The question is which of 9 crystals of space group R3 has a minimum direct gap of 1.762 eV, within 0.080 eV. The minimum direct gap is calculated with HSE06@PBE in GPAW 26.7.0, one candidate at a time. The crystal structures had been relaxed beforehand with PBE.

For all candidates, the mean atomic mass is available beforehand:

```
candidate   mean atomic mass (u)
LiNbTeO6                    35.9
AlGa5N6                     38.3
MgZnSiGeO6                  28.6
Hf3Si3N8                    52.3
LuAl3O6                     35.2
Al5InN6                     27.8
Ag3SI                       96.5
Ga3InO6                     42.0
Li2NbSbO6                   32.5
```

The choice is guided by earlier results for crystals of space group R3: in these, a higher mean atomic mass mostly comes with a smaller minimum direct gap.

Calculation starts with Al5InN6, whose minimum direct gap comes out at 4.045 eV.

A value that is too high calls for a higher mean atomic mass, so Hf3Si3N8, whose mean atomic mass is 52.3 u, is calculated next, giving 4.022 eV.

The next candidate, Ag3SI, has a higher mean atomic mass of 96.5 u, chosen because the last result was too high. Its result is 1.713 eV.

This crystal meets the target of 1.762 eV, so the search ends after three runs.